Which of 14 crystals of space group R3m that contain carbon has a longitudinal speed of sound of 5.42 km/s, within 0.20 km/s? Candidates are calculated one at a time with PET-MAD-S 1.6 in UPET. Known mean atomic mass for all candidates:

```
candidate  mean atomic mass (u)
Si7C3                      23.3
TaSiC2                     58.3
Si4Ge4SnC                  53.4
TiVC                       36.9
NbAuGeC                    93.6
HfTa2NbC4                  85.2
TaWMoC2                    97.0
TiWBC                      63.6
GePb2C                    124.8
VTlC2                      69.8
NbWC                       96.3
Si6SnC7                    26.5
Ti4WC2N3                   44.1
VMoC2                      42.7
```

Among crystals of space group R3m that contain carbon, earlier results show that a higher mean atomic mass mostly goes with a lower longitudinal speed of sound. This guides the choice of candidates. The first candidate is HfTa2NbC4, with a longitudinal speed of sound of 6.08 km/s. The result lies above the target, so the search moves to a higher mean atomic mass. NbWC, at 96.3 u, gives 5.50 km/s. With this crystal the target 5.42 km/s is met, and the search ends after two runs.